Calculations with PBE, performed in CP2K 2026.2, are used to locate the biaxial strain in the (010) plane at which Sr2HfTiO6 (Amm2) has an effective electron mass of 1.81 mₑ, within 0.05 mₑ. The geometries were not optimised in these calculations but taken from an earlier relaxation with PBEsol. Within this study, a crystal can be computed at -2.4, -1.6, -0.8 and 0 % only.

At 0 %, the starting point, the calculation returns 2.27 mₑ. With the extreme setting of the first run giving too high a result, every remaining candidate lay on a single side of it. Of these, -1.6 % was tried next, and the calculation returned 1.55 mₑ. Drawing a straight line through the last two points places the target near -1.02 %. The run is made at -0.8 %, the nearest possible setting, and returns 1.83 mₑ. This meets the target within the tolerance, and three runs were needed in all.